Using GPAW with HSE06@PBE, band gap is calculated candidate by candidate to find which of 12 crystals that contain tellurium reaches 2.233 eV within 0.100 eV. All structures had previously been relaxed at the PBEsol level. Each candidate's mean atomic mass, available beforehand, is tabulated below.

```
candidate     structure  mean atomic mass (u)
Cd4Te2SeS            Cm                   102
Mg2HgTe2Se         P3m1                    97
KLaTe2             R-3m                   108
MgZn7Te8             Pm                    94
LiAlTe2           I-42d                    72
CaZnHgTe3          P3m1                   115
RbTe               Pbam                   107
ZnCd5Te6             R3                   116
KNa3Te2O6           P-3                    38
ZnCdHg10Te12         P1                   155
AlInHgTe4           I-4                   122
Sr2TeO5            C2/c                    48
```

Among crystals that contain tellurium, a higher mean atomic mass has mostly gone with a smaller band gap in earlier results. The choice of candidates follows this trend. First in line is ZnCd5Te6, with a band gap of 1.545 eV. Since the value is too low, Mg2HgTe2Se is tried next, having a lower mean atomic mass of 97 u. It yields 1.181 eV. The result for Mg2HgTe2Se moved away from the target, against the rule of thumb, so mean atomic mass is not the only factor. The search continues. Next is LiAlTe2, whose mean atomic mass of 72 u is lower. Its result is 2.976 eV. The linear estimate for mean atomic mass is about 82 u. Of the remaining candidates, MgZn7Te8 (94 u) is nearest and returns 2.216 eV. This crystal is the one sought, and the search ends after four runs.